## Which of the films with (11-20) faces reaches the wanted surface energy?

We search 12 films with (11-20) faces for one with a surface energy of 0.46 J/m², within 0.10 J/m², and calculate the surface energy with LDA in VASP for one candidate at a time. The candidates and their mean nearest-neighbour distances, known from earlier calculations, appear in the table.

```
candidate,crystal structure,film,mean nearest-neighbour distance (Å)
GeSn2C(11-20),R3m,3.9 Å,2.1970
CdPbTeSe(11-20),R3m,4.2 Å,2.6788
InAlN2(11-20),P3m1,9.8 Å,1.9083
Hg2AsI(11-20),R3m,6.7 Å,2.5780
AuPd(11-20),R-3m,5.6 Å,2.7004
HfNbN2(11-20),P-3m1,6.0 Å,2.0803
NbAlN2(11-20),P-3m1,7.2 Å,1.9861
GaAlP2(11-20),P3m1,5.7 Å,2.3123
Al5Ni2(11-20),R-3m,4.2 Å,2.4398
Ga3SbAsP(11-20),P3m1,6.0 Å,2.4105
GaInBiAs(11-20),P3m1,6.5 Å,2.5358
Ga2SbP(11-20),R3m,8.1 Å,2.3980
```

The search relies on earlier results for films with (11-20) faces, in which a larger mean nearest-neighbour distance mostly comes with a lower surface energy.

The first candidate is Hg2AsI(11-20), and its surface energy comes out at 0.19 J/m². Too low. We therefore turn to GaInBiAs(11-20), whose mean nearest-neighbour distance is smaller at 2.5358 Å, and obtain 0.49 J/m². This crystal meets the criterion, and the search closes.